The question is: what biaxial strain in the (0001) plane brings the static permittivity of MgGaInO4 (R3m) to 9.67, to within 0.03? The calculations use PBEsol in VASP 6.6.1. Runs can be done at -3, -1.5, 0, +1.5 and +3 %, and at no other setting.

Starting at 0 %, the calculation gives 9.86.

This is too high. One run does not show which direction to go, so a second run is made at +3 %. It gives 10.47.

The linear estimate from the last two runs is about -0.9 %. At -1.5 %, the nearest available setting, the result is 9.73.

The direction was right, but the step was too small. A run at -3 %, further in the same direction, gives 9.65.

This is within the tolerance, so the search ends.

Here are all the runs from the steps above, in the order in which they were made.

```
strain (%)  static relative permittivity
0                                   9.86
3                                  10.47
-1.5                                9.73
-3                                  9.65
```